# Crystals that contain gallium screened by band gap

This experiment searches 10 crystals that contain gallium for a band gap of 2.76 eV, with a tolerance of 0.05 eV. The band gap of each candidate is obtained separately with LDA in SIESTA. No relaxation was performed at this stage. The structures had already been relaxed with r2SCAN. The candidates with their known mean atomic mass are as follows.

```
candidate            mean atomic mass (u)
TaNbGa6 (P4/mmm)                       87
GaCd2AgO4 (Ama2)                       58
Al5GaAs3P3 (P3m1)                      44
GaInSbAs (Pm)                          95
Ga2InAu2 (P6_3/mmc)                   130
Al3GaSb4 (R3m)                         80
Ga7BP8 (Pm)                            47
ScGaO3 (P6_3/mmc)                      33
Mg6GaCu (Amm2)                         35
GaIn2AsP2 (Cc)                         73
```

Among crystals that contain gallium, earlier calculations indicate that a higher mean atomic mass usually goes with a smaller band gap, and the search is guided accordingly.

First to be calculated is Al3GaSb4, with 0.54 eV. This is too low, so a crystal with a lower mean atomic mass is taken next: ScGaO3, with 33 u. It gives 2.78 eV. This is the crystal that was sought, and the search ends.